## Biaxial strain in the (0001) plane and the mean nearest-neighbour distance of MoS2 (P6_3/mmc)

The search described here concerns the biaxial strain in the (0001) plane at which the mean nearest-neighbour distance of MoS2 (P6_3/mmc) attains 2.434 Å, allowing a deviation of 0.002 Å. It relies on calculations with optB88-vdW, run in CP2K. Only the settings -1.5, 0, +1.5 and +3 % are accessible to calculation.

At 0 %, the first run produces a value of 2.422 Å. The result so far is too low. The relation that stretching a crystal usually moves its atoms apart determines the side on which the search continues, and the calculation at +1.5 % yields 2.434 Å. The target is thereby reached within the tolerance, and the search closes after two runs.